**Which of the crystals that contain indium has the wanted minimum optical phonon frequency**

Which of these 13 crystals that contain indium has a minimum optical phonon frequency of 127 cm⁻¹, within 4 cm⁻¹? We find out by calculating one candidate after another with PET-OMAD-S in UPET. Earlier calculations give the bulk modulus for each candidate, as follows.

<table>
<tr><th>candidate</th><th>bulk modulus (GPa)</th></tr>
<tr><td>AlGa3InP5 (R3m)</td><td>75.4</td></tr>
<tr><td>Sc6InB2Sb (P4/mmm)</td><td>81.5</td></tr>
<tr><td>Al2In4SbAs5 (Cm)</td><td>54.8</td></tr>
<tr><td>In4Au (Ccce)</td><td>54.8</td></tr>
<tr><td>GaIn2N3 (P-3m1)</td><td>181.5</td></tr>
<tr><td>Sc5InN6 (P2/m)</td><td>197.7</td></tr>
<tr><td>GaIn2Sb3 (I-4m2)</td><td>44.2</td></tr>
<tr><td>Al2InAsP2 (Imm2)</td><td>71.9</td></tr>
<tr><td>Ga3In2Sb2As3 (Imm2)</td><td>52.2</td></tr>
<tr><td>InPt2Sb (Pmn2_1)</td><td>133.0</td></tr>
<tr><td>Al3In3PN5 (P3m1)</td><td>133.3</td></tr>
<tr><td>Al3In3As2P4 (Cm)</td><td>67.8</td></tr>
<tr><td>Sc5InN6 (C2/m)</td><td>197.6</td></tr>
</table>

Among crystals that contain indium, a higher bulk modulus has mostly gone with a higher minimum optical phonon frequency in earlier results, so the search uses that.

1. First candidate: Al3In3As2P4. Its minimum optical phonon frequency comes out at 57 cm⁻¹.
2. Since that is too low, we pick a crystal with a higher bulk modulus, namely Sc5InN6 (C2/m) at 197.6 GPa. It gives 126 cm⁻¹.

That matches the target of 127 cm⁻¹, so this crystal is the one, found after two runs.